At which strain along [100] under uniaxial stress does the volume per atom of Ni3PtSi3Ge (Pm) reach 12.982 Å³, within 0.007 Å³? Calculations with PBEsol in VASP answer this. Calculations are available only at the following settings: -1, 0, +1 and +2 %.

We start at +2 % and obtain 13.027 Å³.

The value so far is too high. Since stretching a crystal usually gives it more volume, the next run moves to +1 %, which gives 12.984 Å³.

With this value inside the tolerance, no further runs are needed.